This search asks which of 14 crystals that contain boron reaches a volume per atom of 13.1 Å³, within 0.4 Å³. The volume per atom is computed for a single candidate at each step, with SCAN in GPAW. The candidates and their mean atomic mass, which is known in advance, are as follows.

```json
[
  {"candidate": "GaBAsP", "structure": "Pmm2", "mean atomic mass (u)": 46.6},
  {"candidate": "AlBN2", "structure": "P3m1", "mean atomic mass (u)": 16.5},
  {"candidate": "InB3P4", "structure": "P-43m", "mean atomic mass (u)": 33.9},
  {"candidate": "GaBAs2", "structure": "P-4m2", "mean atomic mass (u)": 57.6},
  {"candidate": "GaBP2", "structure": "P3m1", "mean atomic mass (u)": 35.6},
  {"candidate": "TaB2", "structure": "P6/mmm", "mean atomic mass (u)": 67.5},
  {"candidate": "Al3BSb2As2", "structure": "Pmm2", "mean atomic mass (u)": 60.6},
  {"candidate": "AlB3P4", "structure": "P-43m", "mean atomic mass (u)": 22.9},
  {"candidate": "YRh3B", "structure": "Pm-3m", "mean atomic mass (u)": 81.7},
  {"candidate": "TaGe2B", "structure": "P3m1", "mean atomic mass (u)": 84.3},
  {"candidate": "CuBSe2", "structure": "I-42d", "mean atomic mass (u)": 58.1},
  {"candidate": "ScBN2", "structure": "P3m1", "mean atomic mass (u)": 20.9},
  {"candidate": "LiAgSi2B2", "structure": "P-3m1", "mean atomic mass (u)": 32.1},
  {"candidate": "BP", "structure": "zinc blende", "mean atomic mass (u)": 20.9}
]
```

We let earlier results for crystals that contain boron guide the choice. In those, the ones with a higher mean atomic mass mostly have a larger volume per atom.

The search begins with GaBAs2, which gives 17.9 Å³. We need to come down, so we try a lower mean atomic mass: LiAgSi2B2 at 32.1 u, which gives 13.4 Å³. This crystal is the one we were looking for, and the search stops here.